## Setting the mean nearest-neighbour distance of CaCuP (P6_3/mmc) by way of the biaxial strain in the (0001) plane

The target for CaCuP (P6_3/mmc) is a mean nearest-neighbour distance of 2.5944 Å, within 0.0030 Å. The setting to find is the biaxial strain in the (0001) plane, and r2SCAN calculations in GPAW 26.7.0 are used for it. Calculations can be done at -1.5, -0.75, 0, +0.75 and +1.5 % and at no other setting.

The search begins at +0.75 %, with a result of 2.5786 Å.

We are too low at the moment. Since stretching a crystal usually moves its atoms apart, +1.5 % is the sensible next step. It comes out at 2.5926 Å.

Close enough to the target of 2.5944 Å. The search ends after two runs.